### Determination of the biaxial strain in the (010) plane at which SiSn (Pmma) attains a specified mean nearest-neighbour distance

For SiSn (Pmma), the biaxial strain in the (010) plane is to be found at which the mean nearest-neighbour distance equals 2.5416 Å within 0.0009 Å. Runs are made with PBEsol in VASP 6.6.1. Runs are limited to the following settings: -3, -2, -1 and 0 %.

At 0 %, a value of 2.5464 Å is obtained. Because stretching a crystal usually moves its atoms apart, a value that is too high indicates on which side the search should continue. Accordingly, -1 % is tried next, and 2.5419 Å is obtained. With 2.5419 Å at -1 %, the result lies within the tolerance, and the search ends after two runs.